The question here is at which strain along [1-100] under uniaxial stress the mean nearest-neighbour distance of GaIn3Se4 (P3m1) comes within 0.0006 Å of 2.6039 Å. I answered it with PBE+D3(BJ) calculations in GPAW 26.7.0. Calculations are possible at -1.5, -1, -0.5 and 0 % only, and at no other setting.

My first run was at -1 %, and the result is 2.6058 Å. The current value is too high. From physics, stretching a crystal usually moves its atoms apart. The next setting is therefore -1.5 %, and there the value is 2.6029 Å. Between the adjacent settings -1.5 % and -1 %, the results bracket 2.6039 Å, but both miss it by more than the tolerance. The closest is -1.5 %, which gives 2.6029 Å. Interpolating linearly, I would expect 2.6039 Å at about -1.33 %.